## Crystals of space group R3 screened for a target band gap

We seek, among 11 crystals of space group R3, a crystal with a band gap of 1.32 eV. A deviation of 0.10 eV is accepted. Each candidate is calculated separately with r2SCAN+D3(BJ), using the unnamed code.

The table below gives the volume per atom of each candidate, taken from earlier calculations.

| candidate | volume per atom (Å³) |
|---|---|
| Hf3SeS5 | 22.9 |
| Sc3GaIn2N6 | 14.0 |
| YIn3O6 | 13.1 |
| Zr3SeS5 | 23.3 |
| Zr3Te5Se | 30.1 |
| YAl3O6 | 9.5 |
| Mg2TiSiO6 | 9.4 |
| NaLiNb2O6 | 11.3 |
| YGa3O6 | 10.5 |
| Cd6Se5S | 27.8 |
| Mg6Se5S | 25.2 |

Among crystals of space group R3, a larger volume per atom mostly goes with a smaller band gap. We use this to guide the search.

1. The search starts with YIn3O6, which gives 2.65 eV.
2. This is too high. The next candidate should have a larger volume per atom. We take Hf3SeS5, with a volume per atom of 22.9 Å³. It gives 1.26 eV.

With this result the target is met. The search ends here.